I search 13 films with (11-20) faces for an ionisation energy of 3.6 eV, within 0.1 eV. Each candidate gets its own PBE calculation in CP2K. The structures come from an earlier relaxation with r2SCAN, not with the method used here. Earlier calculations give the band gap for each candidate, listed below.

| candidate | crystal structure | film | band gap (eV) |
|---|---|---|---|
| LuGaO3(11-20) | R3c | 5.4 Å | 2.7 |
| MgZnSe2(11-20) | P3m1 | 10.4 Å | 2.3 |
| SiGe(11-20) | P-6m2 | 5.9 Å, H-capped | 2.0 |
| Rb2PdC2(11-20) | P-3m1 | 5.3 Å | 0.9 |
| Al3AsPN(11-20) | P3m1 | 7.3 Å | 1.4 |
| SrAgAs(11-20) | P6_3/mmc | 8.9 Å | 0.2 |
| BaAgBi(11-20) | P6_3/mmc | 4.9 Å | 0.8 |
| Ga4SbAsP2(11-20) | R3m | 10.2 Å | 0.7 |
| Al2O3(11-20) | R3m | 6.0 Å | 4.1 |
| LiNbO2(11-20) | P6_3/mmc | 7.2 Å | 0.4 |
| In2AsP(11-20) | R3m | 4.2 Å | 1.7 |
| AlGa2Sb3(11-20) | P3m1 | 8.8 Å | 0.7 |
| AlGa2InSb4(11-20) | R3m | 11.0 Å | 0.6 |

Earlier results for films with (11-20) faces show that those with a larger band gap mostly have a higher ionisation energy, and I use that to guide the choice.

My first calculation is for Al3AsPN(11-20) and gives 5.4 eV. Too high, so I move to a smaller band gap. SrAgAs(11-20) has 0.2 eV and comes out at 3.7 eV. This lies within the tolerance, so the search ends with this crystal after two runs.